**Screening crystals of space group P4_2/mnm by maximum zone-centre phonon frequency without LO shift**

The question is which of 10 crystals of space group P4_2/mnm has a maximum zone-centre phonon frequency without LO shift of 489.7 cm⁻¹, within 20.0 cm⁻¹. We calculate the maximum zone-centre phonon frequency without LO shift one candidate at a time with r2SCAN in VASP. For each candidate, the bulk modulus from earlier calculations is listed below.

\begin{tabular}{lr}
\hline
candidate & bulk modulus (GPa) \\
\hline
HfO2 & 236 \\
InP & 63 \\
SnO2 & 215 \\
MgO & 121 \\
GaN & 185 \\
CdO & 91 \\
AlAs & 70 \\
Ge & 59 \\
GaP & 82 \\
BeO & 209 \\
\hline
\end{tabular}

For crystals of space group P4_2/mnm, earlier results point to a trend: the bulk modulus and the maximum zone-centre phonon frequency without LO shift mostly rise together. So a higher bulk modulus suggests a higher maximum zone-centre phonon frequency without LO shift, and we pick accordingly.

Our first run is on SnO2, which gives 765.5 cm⁻¹. That is too high, so we move to a crystal with a lower bulk modulus: MgO, at 121 GPa. It gives 634.7 cm⁻¹. Above target, so on to GaP, where the bulk modulus is lower (82 GPa). It gives 400.4 cm⁻¹. From the last two runs, a linear estimate suggests a bulk modulus near 97 GPa. CdO is closest among the rest at 91 GPa, and it comes out at 499.6 cm⁻¹. The search is done, since this crystal is the match. Total: four runs.